The question was at which biaxial strain in the (001) plane the density of Mn4Cu4As3P (Amm2) would reach 7.56 g/cm³, within 0.02 g/cm³, and we answered it with PBEsol calculations in Quantum ESPRESSO 7.5. Only the settings -2, -1, 0, +1 and +2 % are admissible for the calculations.

The first run, at -1 %, gave 7.86 g/cm³. At this point the value was too high. We knew that stretching a crystal usually lowers its density, so we moved to +1 %, which gave 7.66 g/cm³. The linear estimate from the last two runs put the target at about +2.0 %, so we went to +2 %, the nearest available setting. That gave 7.57 g/cm³. So we had hit the target within the tolerance and stopped.

To keep track, we put all of those runs into one table, in the order we ran them.

```
strain (%)  density (g/cm³)
-1                     7.86
1                      7.66
2                      7.57
```